Reaching a wanted volume per atom in CdHgTeSe (Pmm2): a scan of the biaxial strain in the (010) plane

Calculations with Stillinger-Weber in LAMMPS 22 Jul 2025 are used to find the biaxial strain in the (010) plane at which CdHgTeSe (Pmm2) has a volume per atom of 31.461 Å³, to within 0.050 Å³. The choice is limited to 0, +1, +2 and +3 %, because runs were possible only at these settings.

The search begins at 0 %, and the result there is 30.779 Å³. Up to this point the value was too low. It is known that stretching a crystal usually gives it more volume, so the search moved to +1 % and obtained 31.118 Å³.

A straight line through the last two runs reaches the target at about +2.0 %. The nearest available setting is +2 %, which gives 31.436 Å³. This meets the target within the tolerance, which ended the search.